## Dependence of the mean nearest-neighbour distance of YTaS6 (Pm) on the share of S replaced by Se and choice of a working point

The aim of this experiment is to find the share of S replaced by Se at which YTaS6 (Pm) has a mean nearest-neighbour distance of 2.4998 Å, with a tolerance of 0.0100 Å. The runs use r2SCAN+D3(BJ) in VASP. Calculations are available only at the following settings: 0, 33.3, 50, 83.3 and 100 %.

We begin at 50 %, which yields 2.4319 Å. The value is too low so far. To learn how it responds, the next run is at 100 %, giving 2.5774 Å. The last two runs, joined by a straight line, point to roughly 73 %. The closest setting that can be used is 83.3 %, and it yields 2.4950 Å. The deviation from the target is now within the tolerance. The search therefore ends after three runs.